## Progress on adjusting biaxial strain in the (001) plane to bring the density of KLiTe (P4/nmm) to a target value

For KLiTe (P4/nmm), the task is to tune the biaxial strain in the (001) plane until the density is 3.36 g/cm³, within 0.01 g/cm³. Each setting is calculated with PBEsol in GPAW. We can run the calculation at -1.5, 0, +1.5 and +3 %, but not at settings between these values.

At 0 %, the starting point, the result is 3.31 g/cm³. Our current value was too low. Physics helps here: stretching a crystal usually lowers its density. That fixes the side of the next setting, -1.5 %, and the run there gave 3.36 g/cm³. This result is inside the tolerance, so the search is complete.